Band gap screening across crystals that contain zinc

Sought: a crystal, out of 13 crystals that contain zinc, whose band gap is within 0.100 eV of 3.365 eV. Method: LDA. Program: FLEUR. One candidate per run. Structures: relaxed with PBEsol prior to the calculations reported here. For all candidates the mean atomic mass is available in advance, as listed below.

```
candidate            mean atomic mass (u)
CaZn2As2 (P-3m1)                       64
Zn3BeTe4 (P3m1)                        89
Zn3Te2Se (P-3m1)                       88
ZnS (rock salt)                        49
Zn3BeS4 (P3m1)                         42
CaZnTeSe (R3m)                         78
ZnHgTeSe (R3m)                        118
ZnCu (P4/mmm)                          64
ZnAl2Ga2CdO8 (Imm2)                    36
Mg4ZnO5 (I4/m)                         24
MnZnS2 (Cm)                            46
MgZn3O4 (Cm)                           36
VZn2Ge (P4/mmm)                        64
```

In earlier results for crystals that contain zinc, mean atomic mass and band gap mostly move in opposite directions, with a higher mean atomic mass corresponding to a smaller band gap. Candidates are chosen accordingly.

1. Zn3BeTe4 is taken first. Result: 1.437 eV.
2. Below target, so the next choice is MnZnS2, with a lower mean atomic mass of 46 u. It yields 0.711 eV.
3. The result for MnZnS2 moved away from the target, against the rule of thumb. The mean atomic mass is therefore not all that counts. The search continues. Since the result falls short of the target, the search turns to Mg4ZnO5, whose mean atomic mass is lower, at 24 u. Its result is 3.301 eV.

This meets the target within the tolerance, and the search among the crystals ends here.